We looked for the shear strain between [11-20] and [1-100] that brings the mean nearest-neighbour distance of La2O3 (P-3m1) to 2.423 Å (tolerance 0.001 Å), calculating with HSE06 in VASP. The settings open to us are limited to 0, +1.8, +3.6 and +5.4 %.

Starting at +3.6 %, we obtain 2.419 Å. Too low, but a single run gives no direction, so we added a run at 0 %. It gives 2.429 Å. The last two points, joined by a straight line, meet the target at about +2.2 %. We used +1.8 %, the nearest setting, which gives 2.424 Å. This is close enough to 2.423 Å, and the search ends after three runs.

All runs are collected in the following table, in the order in which they were performed.

| strain (%) | mean nearest-neighbour distance (Å) |
|---|---|
| 3.6 | 2.419 |
| 0 | 2.429 |
| 1.8 | 2.424 |